The question here is which of 10 sheets that contain magnesium has an energy above the bulk of 0.225 J/m², within 0.010 J/m². The energy above the bulk was calculated with MACE-MPA-0+D3(BJ) in MACE, for one candidate at a time. Earlier calculations give the mean nearest-neighbour distance of every candidate. These values are collected in the table below.

```
candidate	form	mean nearest-neighbour distance (Å)
CaMg2I6	2 layers	2.9487
MgIn2Se4	single layer	2.5849
MgI2	4 layers	2.9201
MgPbO2	4 layers	2.0979
MgSn5O6	single layer	2.1307
MgCdCl4	single layer	2.5514
MgSn3O4	single layer	2.1028
Mg2ZnCl6	2 layers	2.4853
MgCl2	4 layers	2.5059
Mg4I5Br3	2 layers	2.7888
```

In earlier results for sheets that contain magnesium, the mean nearest-neighbour distance and the energy above the bulk mostly move in opposite directions, so that a larger mean nearest-neighbour distance goes with a lower energy above the bulk. We use this to pick candidates.

The first candidate is CaMg2I6, whose energy above the bulk comes out as 0.205 J/m². This is below the target, so we turned to MgI2, whose mean nearest-neighbour distance of 2.9201 Å is smaller. Its result is 0.218 J/m². That matches the target of 0.225 J/m², so this is the crystal sought, found after two runs.